Tuning the density of LiC (Immm) by share of Li replaced by Na

The question addressed here is at which share of Li replaced by Na the density of LiC (Immm) equals 1.62 g/cm³ to within 0.01 g/cm³. Calculations with PBE in GPAW are used to answer it. The available runs are restricted to the settings 0, 25, 50, 75 and 100 %.

The search starts at 75 %, where the result is 1.55 g/cm³. The result lies below the target. To establish the direction, a second calculation is carried out at 25 %, which yields 1.41 g/cm³. A straight line through the last two runs reaches the target at about 100 %. The nearest available setting is 100 %, which gives 1.62 g/cm³. This meets the target within the tolerance, and the search is concluded.